**Which of the crystals of space group P6_3mc has the wanted density**

We're looking among 10 crystals of space group P6_3mc for one with a density of 4.51 g/cm³, give or take 0.10 g/cm³. Each candidate is calculated with PET-MAD-S 1.6 in UPET, one after the other.

Here's the mean atomic mass of each candidate, known before we start.

\begin{tabular}{lr}
\hline
candidate & mean atomic mass (u) \\
\hline
VSiC2 & 25.8 \\
SiSnC2 & 42.7 \\
SiSn & 73.4 \\
CsSnAs & 108.8 \\
NaMgP & 26.1 \\
TaSiC2 & 58.3 \\
TiGeO4 & 30.7 \\
Al2BN3 & 17.8 \\
NbSiC2 & 36.3 \\
CdSe & 95.7 \\
\hline
\end{tabular}

For crystals of space group P6_3mc, the mean atomic mass and the density have mostly risen together in earlier results: a higher mean atomic mass, a higher density. That tells us where to look next. First we calculate TiGeO4. The result is 2.27 g/cm³. The value is below the target, so we move to SiSn, with its higher mean atomic mass of 73.4 u. It gives 4.45 g/cm³. That is within the tolerance, so this crystal is the one we were looking for, found after two runs.